Screening of films with (100) faces for a set ionisation energy

Among 11 films with (100) faces, a crystal with an ionisation energy of 5.0 eV, within 0.1 eV, is sought. Each ionisation energy comes from an LDA calculation in GPAW, done one candidate after another. The crystal structures had been relaxed with PBEsol before these calculations. The table below lists the band gap of each candidate, taken from earlier calculations.

```
candidate         crystal structure                     film  band gap (eV)
ZrO2(100)                  P4_2/nmc                    3.6 Å            3.5
Ga5Sb3AsP(100)                    –    8 Å, P at the surface            0.8
TaAlO4(100)                    C2/m                   11.6 Å            3.7
GaIn2Sb2As(100)                Imm2                    8.8 Å            0.8
LiSbBr2F2(100)               Pmn2_1                    7.8 Å            3.0
Zr3Hf2O10(100)                    –   9 Å, Hf at the surface            3.2
LiCuBr2(100)                 Pmn2_1                    6.0 Å            2.2
Na2LiH3S3(100)                    –  11 Å, Li at the surface            2.8
Ga3AsP2(100)                 Cmc2_1                   17.5 Å            1.2
Ca2ZrGeB2P2(100)                  –   8 Å, Zr at the surface            0.3
NaHS(100)                         –  11 Å, Na at the surface            2.8
```

For films with (100) faces, earlier results indicate that the ionisation energy is mostly higher where the band gap is larger, which informs the choice of candidate.

The search begins with Ca2ZrGeB2P2(100), which gives 3.4 eV.

Too low. Next comes LiCuBr2(100), whose band gap is larger at 2.2 eV, and it gives 5.0 eV.

This matches the target of 5.0 eV within the tolerance, and after two runs the crystal sought has been found.